For Ag (fcc), the share of Ag replaced by Cu that gives a density of 9.681 g/cm³, within 0.050 g/cm³, is sought here with r2SCAN in the unnamed plane-wave code. The accessible settings are limited to 0, 25, 62.5, 75 and 100 %, and no intermediate values can be run.

A first run at 25 % yields 10.117 g/cm³. To find the direction, a second run is made at 0 %, because the first value is too high. The result is 10.361 g/cm³. A straight line through the last two runs reaches the target at about 70 %. The nearest available setting is 75 %, which gives 9.578 g/cm³. Next, a linear estimate through the last two runs gives about 65 %, so the run is made at 62.5 %, the nearest available. It gives 9.707 g/cm³. That result lies within the tolerance, so the search stops here after four runs.